### NbWCN (P3m1): biaxial strain in the (0001) plane needed for a given density

For NbWCN (P3m1), the question is which biaxial strain in the (0001) plane gives a density of 11.83 g/cm³ within 0.03 g/cm³. Each run is a PET-OMAD-S calculation in UPET. Calculations are available only at -1.2, 0, +1.2 and +2.4 %.

A first calculation at +2.4 % yields 11.43 g/cm³.
The current result is too low, and stretching a crystal usually lowers its density. The search therefore moves to 0 %. This gives 11.81 g/cm³.
The result lies within the tolerance, and the search stops here.